This section determines the biaxial strain in its plane at which the minimum direct gap of GeSe (single layer) reaches 1.132 eV, within 0.020 eV. The answer is obtained from PBEsol calculations in Quantum ESPRESSO 7.5. The available runs are restricted to the settings -1.5, 0, +1.5 and +3 %.

The search starts at 0 %, where the result is 0.902 eV. As the value is too low and its dependence on the setting is not yet known, the next run is placed at +3 %. It gives 1.137 eV. This lies within the tolerance, and the search is complete after two runs. An interpolation between the runs gives about +2.94 % for exactly 1.132 eV.